### Finding the strain along [100] under uniaxial stress at which YAlGa2N4 (Pm) reaches a target volume per atom

For YAlGa2N4 (Pm), which strain along [100] under uniaxial stress brings the volume per atom to 12.65 Å³, within 0.01 Å³? We calculate it with PBEsol, using VASP. Only -1.6, -0.8, 0, +0.8 and +1.6 % are possible settings for a run here.

Starting from 0 %, we obtain 12.56 Å³. So far the result is too low. The physics helps here: stretching a crystal usually gives it more volume. Following that, we run +0.8 % and obtain 12.60 Å³. A linear estimate through the last two runs points to about +1.80 %. We run the nearest setting, +1.6 %, and obtain 12.65 Å³. The result matches 12.65 Å³ within the tolerance, which ends the search after three runs.